Tuning the minimum direct gap of Mg2TiO4 (spinel) by pressure

At which pressure does the minimum direct gap of Mg2TiO4 (spinel) come to 4.614 eV, within 0.008 eV? Calculations with PBEsol in VASP answer this. Runs are available only at the following settings: 0, 2.5, 5, 7.5 and 10 GPa.

The first run, at 10 GPa, gives 4.651 eV. Since the first value, taken at one end of the available settings, was too high, the remaining candidates all lie on a single side. Next comes 7.5 GPa, and it gives 4.615 eV. This result is close enough to the target of 4.614 eV, and the search stops after two runs.